Screening crystals of space group Cm that contain sulfur for a target mean nearest-neighbour distance

Which of the 14 crystals of space group Cm that contain sulfur reaches a mean nearest-neighbour distance of 2.4123 Å, within 0.0200 Å? To answer this, PET-OMat-S calculations in UPET 0.3.1 are run for one candidate at a time.

Each candidate's mean atomic mass, known beforehand, appears in the table below.

| candidate | mean atomic mass (u) |
|---|---|
| Mg3Hg3Se5S | 91.8 |
| Cd6Te5S | 112.0 |
| Zn3HgS4 | 65.6 |
| Zn2Cd3Te2Se2S | 91.3 |
| MgHg5S6 | 101.6 |
| IrTeS | 117.3 |
| LaLuTa2S8 | 77.7 |
| Zr3Hf5S4 | 107.9 |
| Zn3Al3As2PS3 | 46.2 |
| Cu3SbTe3S | 90.9 |
| CdPbS2 | 95.9 |
| ZnCd9Hg2S12 | 77.6 |
| Sn4Se3S5 | 72.7 |
| Hf4Te3S5 | 104.8 |

For crystals of space group Cm that contain sulfur, earlier results point to a link: a higher mean atomic mass usually comes with a larger mean nearest-neighbour distance. The search uses this as a guide. Starting with CdPbS2, the calculation gives 2.8055 Å. This is too high, so a crystal with a lower mean atomic mass is next: Zn3Al3As2PS3, with 46.2 u. It gives 2.3643 Å. With the result too low, Zn3HgS4 is chosen for its higher mean atomic mass of 65.6 u. It yields 2.3866 Å. Linear estimation from the last two results suggests a mean atomic mass of about 88.0 u. With 90.9 u, Cu3SbTe3S is the nearest candidate left. It yields 2.4259 Å. That value lies close enough to 2.4123 Å, and this crystal ends the search after four runs.